The aim of this search is the share of Pt replaced by Au that brings the lattice parameter a of Pt (fcc) to 3.971 Å within 0.008 Å. All runs use PBEsol in VASP. I have set up calculations at 0, 25, 50, 75 and 100 % only. Settings between these values are not possible.

My first calculation was at 25 %. The result is 3.955 Å. This is too low. One run does not tell me which direction to go, so I made a second run at 0 %, which gives 3.916 Å.

Since the result moved away from the target, I reversed direction to 75 %. There the value is 4.039 Å. With the target bracketed by 25 % and 75 %, I chose 50 % between them. The result is 3.995 Å. The search stops here without success. Between the neighbouring settings 25 % and 50 %, the result passes the target of 3.971 Å, but neither of them comes within the tolerance. Of the two, 25 % is closer, giving 3.955 Å. Linear interpolation between their results puts the target at about 35 %.